Here the pressure is varied until the minimum direct gap of TiO2 (P6_3/mmc) comes to 3.44 eV, allowing 0.02 eV either way. Each run is an LDA calculation in GPAW. For the structures themselves, a relaxation with PBEsol was done first, and these calculations start from it. Runs can be set up at 0, 2, 4, 6 and 8 GPa, but not at any setting other than these.

I started at 0 GPa, which gives 3.28 eV. The first run used a setting at one end of the range, and its value came out too low. That leaves only the settings on one side, so the next run uses 4 GPa. It gives 3.45 eV.

That is within tolerance of the target, so the search stops here. For reference, interpolation between the runs puts exactly 3.44 eV at about 3.76 GPa.